The task is to find the shear strain between [11-20] and [0001] at which WN (WC type) has a Fermi velocity of 7.209 ×10⁵ m/s, within 0.030 ×10⁵ m/s. For this, calculations are made with PBEsol in VASP. For this question, the settings at which runs can be carried out are 0, +1.8, +3.6 and +5.4 %, and no others.

The search is started at 0 %, where 7.332 ×10⁵ m/s is obtained. A value that is too high was found at the first setting, which lies at the edge of the available range. All remaining candidates are on one side of it. +1.8 % is therefore chosen, and the result is 7.227 ×10⁵ m/s. The target is therefore met within the tolerance, and the search ends here after two runs.